### Reaching a target in-plane stress in Ti3Sn (Cu3Au type) by adjusting the biaxial strain in the (001) plane

At what biaxial strain in the (001) plane does the in-plane stress of Ti3Sn (Cu3Au type) come to -0.09 GPa, within 0.04 GPa? Calculations with PET-OMat-S in UPET answer this. The available settings are limited to -1.6, -0.8, +0.8 and +1.6 %.

We start at +0.8 % and get 0.01 GPa. Our current value is too high, and more stretching needs more tensile stress. The search therefore moves to -1.6 %, which gives -0.74 GPa. Since the runs at -1.6 % and +0.8 % bracket the target, the next run is at -0.8 %, in between. The result is -0.09 GPa. This lies within the tolerance around the target of -0.09 GPa, and the search stops after three runs.